Which of 12 crystals that contain phosphorus has a maximum zone-centre phonon frequency without LO shift of 441.59 cm⁻¹, within 9.00 cm⁻¹? The maximum zone-centre phonon frequency without LO shift is calculated with PBEsol in VASP, one candidate at a time.

The table below collects the bulk modulus of the candidates, as found in earlier calculations.

```
candidate,bulk modulus (GPa)
MgZn2AsP (P3m1),74
NaLiAsPN4 (I-4),111
NbP2 (C2/m),167
Al2In3As3P2 (Cm),67
NaHgP (P6_3mc),33
In4AsP2N (R3m),71
VP (NiAs type),186
Al3SbAsP (Imm2),69
Ga2In3P5 (I-4m2),73
Al2GaSb2P (Imm2),61
AlGa2In2P5 (R3m),76
AlIn5As3P3 (P3m1),64
```

Earlier results for crystals that contain phosphorus show that those with a higher bulk modulus mostly have a higher maximum zone-centre phonon frequency without LO shift. This guides the choice of the next candidate.

1. Starting with NaHgP, the calculation gives 231.47 cm⁻¹.
2. This is below the target, and AlGa2In2P5 is chosen next for its higher bulk modulus of 76 GPa. It yields 444.36 cm⁻¹.

This is the crystal sought, since its result meets the target of 441.59 cm⁻¹.